**Mean nearest-neighbour distance of Ta3Al3N8 (Pm) as a function of biaxial strain in the (001) plane**

The aim here is to find the biaxial strain in the (001) plane at which Ta3Al3N8 (Pm) has a mean nearest-neighbour distance of 1.8978 Å, give or take 0.0005 Å. Each run uses PBEsol in VASP. The available settings are limited to -1.5, -0.75, 0, +0.75 and +1.5 %.

The search opens with a run at +1.5 %. The result is 1.9035 Å. So far the result is too high, and stretching a crystal usually moves its atoms apart. That points to +0.75 %, and the run there gives 1.9016 Å. A straight line through the last two runs reaches the target at about -0.75 %. The nearest available setting is -0.75 %, which gives 1.8966 Å. Since the target falls between the results at -0.75 % and +0.75 %, we try 0 %, which lies in between. The result is 1.8992 Å. This one has no exact answer. -0.75 % and 0 % sit next to each other and their results enclose 1.8978 Å, but both are outside the tolerance. -0.75 % gives the closest value, 1.8966 Å. Drawing a straight line between the two results, the target would be reached at around -0.40 %.